A search over the pressure for a given volume per atom of SiSn (I-4m2)

We wanted to find the pressure at which the volume per atom of SiSn (I-4m2) came to 20.62 Å³, within 0.07 Å³, and answered this with PBEsol calculations in GPAW 26.7.0. Calculations were limited to the settings 0, 1.5, 3 and 6 GPa.

Starting at 0 GPa, we found 20.99 Å³. Given a value that was too high, and given that pressure lowers the volume per atom, the search moved to 3 GPa. The calculation returned 20.23 Å³. The linear estimate from the last two runs was about 1.5 GPa. The closest setting available was 1.5 GPa, and it gave 20.60 Å³. With the result inside the tolerance around the target of 20.62 Å³, the search finished after three runs.